The task is to bring the in-plane stress of Re (hcp) to 7.5 GPa, within 2.0 GPa, by changing the biaxial strain in the (0001) plane. Each run is a PBE calculation in SIESTA 5.4.2. The choice is limited to -2.4, -1.2, +1.2 and +2.4 %. A run at a setting in between is not possible.

We start at -2.4 %. The result is -21.4 GPa. From physics we know that more stretching needs more tensile stress. The current value is too low, so we move to -1.2 %. The result is -9.9 GPa. We draw a straight line through the last two results. It meets the target near +0.6 %. We run at +1.2 %, the closest setting, and get 8.0 GPa. The value matches 7.5 GPa within the tolerance, and no further run is needed.